# Searching films that contain oxygen for a chosen ionisation energy

We ask which of 8 films that contain oxygen has an ionisation energy of 5.94 eV, within 0.08 eV. The ionisation energy is calculated with LDA in GPAW, one candidate at a time. For each candidate, the table below lists the band gap obtained in earlier calculations.

| candidate | crystal structure | film | band gap (eV) |
|---|---|---|---|
| SiSe2O6(010) | P2_1/c | 6.5 Å | 2.457 |
| NbAlO4(010) | Cmmm | 6.5 Å | 2.914 |
| Au4S3O3(100) | C2 | 12.9 Å | 0.226 |
| ZnSnO3(001) | C2/m | 5.8 Å | 2.014 |
| Mg2SO(001) | – | 8 Å, S at the surface | 0.403 |
| ZnO(100) | P4_2/mnm | 11.1 Å | 1.010 |
| GeO2(0001) | P3_221 | 7.5 Å | 2.881 |
| HfO2(001) | rutile | 6.4 Å | 4.199 |

Earlier results for films that contain oxygen show that those with a larger band gap mostly have a higher ionisation energy. This trend guides the choice among the candidates.

The first candidate is SiSe2O6(010), and its ionisation energy comes out as 7.30 eV.

Being above the target, this result leads us to ZnO(100), which has a smaller band gap of 1.010 eV. The calculation returns 5.93 eV.

Since this result falls within the tolerance, this is the crystal that was sought, found after two runs.